For 8 crystals that contain oxygen, a volume per atom of 14.52 Å³ is sought, within 0.20 Å³. One candidate at a time is calculated, using PBE in SIESTA. The table below gives the known mean atomic mass of every candidate.

<table>
<tr><th>candidate</th><th>mean atomic mass (u)</th></tr>
<tr><td>TlCuO2 (R-3m)</td><td>75</td></tr>
<tr><td>InHgO2 (P6_3/mmc)</td><td>87</td></tr>
<tr><td>Sr3ZrHf2O9 (P4/mmm)</td><td>57</td></tr>
<tr><td>LuGa2InO6 (P-3m1)</td><td>53</td></tr>
<tr><td>InAg7O4 (C2/m)</td><td>78</td></tr>
<tr><td>Sr2ZrHfO6 (P4/mmm)</td><td>54</td></tr>
<tr><td>Ca2ScNbO6 (P4/mmm)</td><td>31</td></tr>
<tr><td>VWO4 (Pmn2_1)</td><td>50</td></tr>
</table>

Earlier results for crystals that contain oxygen show that those with a higher mean atomic mass mostly have a larger volume per atom. This is used to guide the choice.

The search begins with Ca2ScNbO6. It gives 13.11 Å³. The value is too low. The next candidate, VWO4, has a higher mean atomic mass (50 u). For it, 10.78 Å³ is obtained. For VWO4, the value moved the wrong way. The mean atomic mass is therefore not the only factor. The search goes on. We are below the target, so we look for a higher mean atomic mass. The choice falls on TlCuO2, with 75 u, which gives 16.28 Å³. Too high a value is found. Next comes Sr3ZrHf2O9, whose mean atomic mass is lower, at 57 u. The result is 14.40 Å³. The target of 14.52 Å³ is met by this crystal. The search stops here.